### Finding the share of Al replaced by Ga that gives AlH3 (Fd-3m) its target band gap

The question for AlH3 (Fd-3m) is at which share of Al replaced by Ga its band gap reaches 3.16 eV, within 0.20 eV. We are answering it with r2SCAN calculations in GPAW 26.7.0. Only 0, 25, 50, 75 and 100 % are open to us as settings for the runs.

First up is the run at 75 %, which gives 1.19 eV. This falls short of the target, and a single run gives no direction, so we added a run at 50 %. The result is 1.62 eV. Since the last step was in the right direction but too short, we pushed on to 0 %, which gives 3.82 eV. A linear estimate from the last two runs points to about 15 %. The nearest available setting is 25 %, and it gives 2.59 eV. This search finds no suitable setting. The results for 0 % and 25 %, which are neighbours, enclose 3.16 eV without either falling inside the tolerance. 25 % gets closest, with 2.59 eV, and a linear interpolation suggests about 13 % would be needed.